**Which of the crystals of space group P3m1 meets a density of states near the Fermi level target**

Question: which of 8 crystals of space group P3m1 has a density of states near the Fermi level of 0.49 states/eV per atom, within 0.01 states/eV per atom? The density of states near the Fermi level is calculated for one candidate at a time with r2SCAN+D3(BJ) in the unnamed plane-wave code. Earlier calculations give the following mean nearest-neighbour distance for the candidates.

```
candidate   mean nearest-neighbour distance (Å)
AlGa2As2N                                  2.19
NbMoSeS3                                   2.46
PtMoTe2Se2                                 2.60
TiSeS                                      2.46
PtSnTe4                                    2.82
VPtSe3S                                    2.47
TiTaNb2N4                                  2.17
PtWTe2Se2                                  2.60
```

Earlier results for crystals of space group P3m1 show that a larger mean nearest-neighbour distance mostly goes with a higher density of states near the Fermi level. This guides the choice of the next candidate.

Starting with TiTaNb2N4, the density of states near the Fermi level comes out as 0.26 states/eV per atom. A larger mean nearest-neighbour distance should raise the result. Candidate VPtSe3S (2.47 Å) gives 0.45 states/eV per atom. Being below the target, this result points to a crystal with a larger mean nearest-neighbour distance. PtMoTe2Se2, whose mean nearest-neighbour distance is 2.60 Å, gives 0.49 states/eV per atom. That matches the target within tolerance. The search ends with this crystal.